# Search over pressure for the target lattice parameter a of Si3Ge2SnC2 (Pm)

This memo records a search for the pressure at which Si3Ge2SnC2 (Pm) has a lattice parameter a of 4.67 Å, within 0.01 Å, using r2SCAN in VASP. Runs are available only at the following settings: 0, 5, 10, 15 and 20 GPa.

A first calculation at 0 GPa returns 4.93 Å. Status: too high. Because pressure usually shortens the lattice parameters, the search moves to 10 GPa, which yields 4.79 Å. By a linear estimate, the target lies at about 18.6 GPa. Running at the nearest available setting, 20 GPa, gives 4.68 Å. This is within tolerance of the target, and the search ends.